Find the biaxial strain in the (110) plane that brings the minimum direct gap of CsCl (CsCl type) to 4.759 eV within 0.010 eV. Calculations use LDA in ABINIT 10.8.3. Restrict the search to -4.5, -3, -1.5 and 0 %, since these are the only settings at which runs can be carried out.

Run 1 at -1.5 %: 4.916 eV. This is too high, and one run does not show which way to go, so a second run is made at 0 %. It gives 4.995 eV. A linear estimate from the last two runs puts the target near -4.5 %. We take the closest setting, -4.5 %, and obtain 4.754 eV. The result agrees with the target of 4.759 eV within the tolerance, so no further runs are needed.